Search over pressure for a specified bulk modulus of GaAs (zinc blende)

This entry records a search for the pressure at which GaAs (zinc blende) has a bulk modulus of 67.5 GPa, to within 2.0 GPa. All runs use PET-OMAD-S in UPET. Calculations could be carried out only at the following settings: 0, 2, 4 and 8 GPa.

At 0 GPa, the result was 63.7 GPa.
Since the first run already sat at the end of the range and fell short of the target, the only settings left to test are on the opposite side. Setting 4 GPa was taken next and gave 83.1 GPa.
The target is enclosed by the runs at 0 GPa and 4 GPa. A run at 2 GPa, which lies between them, gave 73.3 GPa.
No available setting gives a result within the tolerance. The two settings on either side of the target of 67.5 GPa are 0 GPa and 2 GPa, and the closer of them is 0 GPa, which gave 63.7 GPa. Linear interpolation between their results indicates a setting of about 0.8 GPa.